The band gap of MgO (rock salt) is to be brought to 4.82 eV, within 0.03 eV, by choice of the pressure. Runs at several settings are calculated with PBE+D3(BJ) in VASP. Runs can be performed at the following settings only: 0, 3, 6 and 9 GPa.

At 6 GPa, a value of 5.16 eV is found in the first run. The value is too high. Since the direction is not yet known, 0 GPa is tried next, and 4.82 eV is obtained. Since the tolerance is satisfied, the search stops at this point, after two runs.